This example asks at which share of Ga replaced by Al the lattice parameter c of Ga4As3N (I-42m) equals 10.62 Å, to within 0.02 Å. We answer it by calculations in tblite with GFN1-xTB. Calculations are available only at the following settings: 0, 25, 50, 75 and 100 %.

We start at 75 % and obtain 10.50 Å. The result is too low, but one run says nothing about the direction. A second run at 50 % gives 10.63 Å. This lies close enough to the target, and we stop here.